**What pressure gives ZnGeO2 (C2/m) the volume per atom we want?**

The question here is which pressure brings the volume per atom of ZnGeO2 (C2/m) to 11.79 Å³, within 0.04 Å³. We answer it with rev-vdW-DF2 calculations in VASP. Runs are possible at 0, 1.5, 3, 4.5 and 6 GPa, and at no other settings.

A first calculation at 0 GPa yields 12.01 Å³. With the current value too high, we can use a simple physical fact. Pressure lowers the volume per atom. Following this, the search moves to 1.5 GPa and obtains 11.77 Å³. This is close enough to the target of 11.79 Å³, and the search stops.